# Searching among films with (10-10) faces for a given work function

Among 12 films with (10-10) faces, we look for one whose work function is 4.006 eV, to within 0.070 eV. Each candidate is calculated in turn with PBEsol, using GPAW.

For each candidate, the mean nearest-neighbour distance is already known from previous calculations, and the table below gathers them.

| candidate | crystal structure | film | mean nearest-neighbour distance (Å) |
|---|---|---|---|
| Hf2S(10-10) | P6_3/mmc | 11.6 Å | 2.56 |
| KSnAs(10-10) | P6_3mc | 10.7 Å | 2.87 |
| In3Ni2(10-10) | P-3m1 | 3.8 Å | 2.48 |
| TaSiC2(10-10) | P6_3mc | 11.1 Å | 1.92 |
| PtPb(10-10) | NiAs type | 7.5 Å | 2.75 |
| Al3NiCu2(10-10) | P-3m1 | 14.3 Å | 2.48 |
| NbW2(10-10) | CdI2 type | 3.9 Å | 2.48 |
| In(10-10) | P6_3/mmc | 5.7 Å | 3.21 |
| Li5Mg(10-10) | P-62m | 4.6 Å | 2.98 |
| Au3SeS2(10-10) | – | 10 Å, Se at the surface | 2.40 |
| Ge3C(10-10) | P6_3mc | 12.5 Å | 2.11 |
| ZrTa2C3(10-10) | P-3m1 | 11.0 Å | 2.12 |

For films with (10-10) faces, previous results indicate that the mean nearest-neighbour distance and the work function tend to move in opposite directions, those with a larger mean nearest-neighbour distance mostly having a smaller work function. We use this to pick candidates. We begin with Ge3C(10-10) and obtain 4.759 eV. The result lies above the target. We therefore turn to a crystal with a larger mean nearest-neighbour distance, namely Hf2S(10-10) (2.56 Å), and obtain 3.965 eV. Its result lies within the tolerance of the target, so this is the crystal sought, found after two runs.